# Screening of crystals of space group Pm-3m that contain sulfur for a specified elastic constant C11

Using PBEsol in VASP, we calculated the elastic constant C11 for one candidate at a time in order to find which of 10 crystals of space group Pm-3m that contain sulfur reaches 148 GPa within 2 GPa. For reference, the previously calculated formation energy of each candidate is given in the table.

<table>
<tr><th>candidate</th><th>formation energy (eV/atom)</th></tr>
<tr><td>Sr4SeS3</td><td>-2.149</td></tr>
<tr><td>CaSn3S4</td><td>-0.900</td></tr>
<tr><td>Ca3ZnS4</td><td>-1.702</td></tr>
<tr><td>Ba3GeS4</td><td>-1.492</td></tr>
<tr><td>CaSn3Se3S</td><td>-0.845</td></tr>
<tr><td>CdSn3S4</td><td>-0.459</td></tr>
<tr><td>MgSn3S4</td><td>-0.642</td></tr>
<tr><td>Ba3PbS4</td><td>-1.693</td></tr>
<tr><td>ZnSn3S4</td><td>-0.394</td></tr>
<tr><td>Mg3ZnS4</td><td>-1.246</td></tr>
</table>

Among crystals of space group Pm-3m that contain sulfur, earlier results show that a higher formation energy generally goes with a higher elastic constant C11. This trend guided the choice of candidates. The first candidate, Ba3GeS4, gave an elastic constant C11 of 114 GPa. The result lies below the target. The next candidate, ZnSn3S4, has a higher formation energy (-0.394 eV/atom) and gave 147 GPa. As the value lies within the tolerance, this is the crystal sought, found after two runs.